The task is to find the biaxial strain in the (0001) plane at which AlInAsP (R3m) has a mean nearest-neighbour distance of 2.4562 Å, within 0.0020 Å. For this, calculations are made with PET-OMAD-S+D3(BJ) in UPET 0.3.1. Calculations can be run only at the following settings: -2, -1, 0, +1 and +2 %.

First, the calculation is run at 0 %, giving 2.4470 Å.

A value that is too low has been obtained. As stretching a crystal usually moves its atoms apart, the next run is made at +1 %. This run yields 2.4555 Å.

The required accuracy has been reached, and the search is finished with two runs.